Calculations with revPBE in SIESTA 5.4.2 are used to find the biaxial strain in the (010) plane at which the volume per atom of TiO2 (P2_1/c) comes to 9.96 Å³, to within 0.01 Å³. Calculations are available only at -1.5, -1, -0.5 and 0 %.

A first calculation at 0 % yields 10.17 Å³.

So far the result is too high. It is known that stretching a crystal usually gives it more volume. The search therefore moves to -1 %, and the result there is 10.03 Å³.

A straight line through the last two runs reaches the target at about -1.50 %. The nearest available setting lies at -1.5 %, where the result is 9.96 Å³.

The value is thus close enough to the target of 9.96 Å³, and the search concludes.